# Searching crystals that contain zinc for a given mean nearest-neighbour distance

To find which of 9 crystals that contain zinc reaches a mean nearest-neighbour distance of 2.4074 Å (within 0.0200 Å), I calculated candidates one after the other using PET-OMat-S in UPET. Below is the mean atomic mass of each candidate, which was known beforehand.

| candidate | mean atomic mass (u) |
|---|---|
| Mn2ZnCd3O6 (Cm) | 50.7 |
| Zn2GaNi (P4/mmm) | 64.8 |
| ZnBe2CdTe2Se2 (Cm) | 76.1 |
| ZnSiN2 (R-3m) | 30.4 |
| Zn2Al3Ni5 (P4/mmm) | 50.5 |
| ZnCd2C3N6 (C2/m) | 34.2 |
| ZnCdHgS3 (P3m1) | 79.1 |
| MnZn6O8 (Fm-3m) | 38.3 |
| Mn2ZnO4 (I4_1/amd) | 34.2 |

For crystals that contain zinc, previous results suggest that the mean atomic mass and the mean nearest-neighbour distance mostly rise together. Candidates with a higher mean atomic mass should therefore have a larger mean nearest-neighbour distance, and I chose on that basis.

I started with ZnCd2C3N6, which gave 1.5119 Å. The value was below the target. Going to a higher mean atomic mass meant ZnCdHgS3, at 79.1 u, which gave 2.4688 Å. A linear estimate from the last two results gives a mean atomic mass of about 76.2 u. The nearest candidate still left was ZnBe2CdTe2Se2 (76.1 u), which gave 2.4024 Å. This one fits, and the search ended after three runs.